Finding the biaxial strain in the (0001) plane at which Ta3AlC2 (P6_3/mmc) attains a chosen strain normal to the plane

The aim here is to find at which biaxial strain in the (0001) plane the strain normal to the plane of Ta3AlC2 (P6_3/mmc) comes to 0.691 %, within 0.100 %. I answer this with PBE calculations in VASP. Calculations can be carried out only at the following settings: -2, -1, +1 and +2 %.

The initial calculation at +1 % resulted in -0.709 %.
The value obtained so far was too low. Since a crystal that is stretched in a plane usually gets thinner across it, I chose -1 % as the next setting, which gave 0.646 %.
The value at -1 %, 0.646 %, satisfies the target. This required two runs altogether.